At which strain along [001] under uniaxial stress does the uniaxial stress of Zr4CN3 (Cmmm) reach −8.1 GPa, within 0.7 GPa? Calculations with PBE in VASP are used to find out. Runs can be done only at -2, -1, +1 and +2 %, and at no other settings.

The first run, at −1 %, gives −3.7 GPa.

The current value is too high. It is known that more stretching needs more tensile stress, so −2 % is the sensible next setting. It gives −7.7 GPa. This is close enough to −8.1 GPa, and the search ends.